The aim of this series of runs is to find the biaxial strain in the (001) plane at which the in-plane stress of Ni4Si3Ge (Pm) reaches -5.767 GPa, within 0.500 GPa. Each run is a PET-OMat-S calculation in UPET. Because runs are possible only at -2.4, -1.2, +1.2 and +2.4 %, any setting outside this list lies beyond what the data set can address.

Starting at -1.2 %, the value obtained is -2.842 GPa. The value so far was too high, and since more stretching needs more tensile stress, the search moved to -2.4 %, which gave -5.930 GPa. That result lies close enough to the target of -5.767 GPa, and no further runs were needed. An interpolation between the runs places the setting for exactly -5.767 GPa at about -2.34 %.